We search 17 crystals of two elements for one with a shear modulus of 64 GPa to within 5 GPa, computing each candidate in turn with PET-MAD-S 1.6 in UPET. Earlier calculations give the mean nearest-neighbour distance of each candidate:

```json
[
  {"candidate": "AgPd3", "structure": "Cu3Au type", "mean nearest-neighbour distance (Å)": 2.8000},
  {"candidate": "TiV", "structure": "Pmmn", "mean nearest-neighbour distance (Å)": 2.5710},
  {"candidate": "VC", "structure": "rock salt", "mean nearest-neighbour distance (Å)": 2.0722},
  {"candidate": "VN", "structure": "rock salt", "mean nearest-neighbour distance (Å)": 2.0526},
  {"candidate": "GeSn3", "structure": "P-4m2", "mean nearest-neighbour distance (Å)": 2.7295},
  {"candidate": "SrPt2", "structure": "cubic Laves", "mean nearest-neighbour distance (Å)": 2.9255},
  {"candidate": "GeO2", "structure": "P4_2/mnm", "mean nearest-neighbour distance (Å)": 1.8767},
  {"candidate": "Nb8Au", "structure": "I4/mmm", "mean nearest-neighbour distance (Å)": 2.8526},
  {"candidate": "InS", "structure": "rock salt", "mean nearest-neighbour distance (Å)": 2.8185},
  {"candidate": "Ge3Pb", "structure": "P6_3mc", "mean nearest-neighbour distance (Å)": 2.5493},
  {"candidate": "NbRu11", "structure": "R32", "mean nearest-neighbour distance (Å)": 2.6415},
  {"candidate": "Sc2O3", "structure": "R-3c", "mean nearest-neighbour distance (Å)": 2.0637},
  {"candidate": "MoO3", "structure": "ReO3 type", "mean nearest-neighbour distance (Å)": 1.8958},
  {"candidate": "CuSe", "structure": "zinc blende", "mean nearest-neighbour distance (Å)": 2.3524},
  {"candidate": "Si7Pb9", "structure": "Cm", "mean nearest-neighbour distance (Å)": 2.6474},
  {"candidate": "Lu2Y", "structure": "R-3m", "mean nearest-neighbour distance (Å)": 3.4214},
  {"candidate": "PdP2", "structure": "Pa-3", "mean nearest-neighbour distance (Å)": 2.2538}
]
```

Among crystals of two elements, previous calculations indicate that those with a larger mean nearest-neighbour distance tend to have a lower shear modulus. The search uses this trend. For NbRu11, the first candidate, the shear modulus comes out as 126 GPa. To lower the result, the search moves to a larger mean nearest-neighbour distance with SrPt2 (2.9255 Å), which gives 64 GPa. This is the crystal sought, and the search ends after two runs.